**Young's modulus of YB2 (P6/mmm) as a function of share of Y replaced by Hf**

The question is at which share of Y replaced by Hf the Young's modulus of YB2 (P6/mmm) comes to 393.0 GPa to within 8.0 GPa. It is answered by calculations with PET-OMAD-S in UPET. The protocol allows calculations at 0, 33.3, 66.7 and 100 % and at no intermediate or further settings.

An initial run at 0 % returns 321.5 GPa. Since the result at the extreme setting was already too low, the search continues on the one remaining side with 66.7 %, which gives 440.9 GPa.

The last two runs, joined by a straight line, place the target at about 40 %. At 33.3 %, the nearest setting available, the result is 388.8 GPa. This meets the target of 393.0 GPa within the tolerance, and the search stops here.